In this part I wanted to find out at which shear strain between [001] and [010] the mean nearest-neighbour distance of Ta5W3 (P2/m) reaches 2.7550 Å, within 0.0009 Å. To answer this I ran calculations with PBE in VASP. Only 0, +1.5, +3 and +4.5 % could be used as settings in my runs.

I began with a run at +3 %, which gave 2.7624 Å. Since the result was too high and a single run did not show the direction, I ran a second calculation at 0 %, which gave 2.7735 Å. I drew a straight line through my last two results, which crosses the target near +5.0 %. The nearest setting available was +4.5 %, giving 2.7546 Å. So the answer is +4.5 %, where the value is 2.7546 Å. This took three runs.